**Setting the volume per atom of PtSe2 (CdI2 type) by variation of pressure**

For PtSe2 (CdI2 type), the pressure is sought at which the volume per atom equals 18.99 Å³ to within 0.04 Å³. The volume per atom is calculated with PBE+D3(BJ) using GPAW. It should be recorded that runs were possible at 0, 1, 2 and 3 GPa and at no other settings.

At 0 GPa, the result was 19.73 Å³. Given that pressure lowers the volume per atom, a value that is too high indicates on which side the next setting should lie. Accordingly, 2 GPa was chosen and gave 19.18 Å³. A straight line through the last two runs reaches the target at about 2.7 GPa. The nearest available setting, 3 GPa, gave 18.96 Å³. The run at 3 GPa gives 18.96 Å³, which satisfies the target. This concludes the search, which required three runs.

For reference, all runs are collected in the following table in chronological order.

```
pressure (GPa)  volume per atom (Å³)
0                              19.73
2                              19.18
3                              18.96
```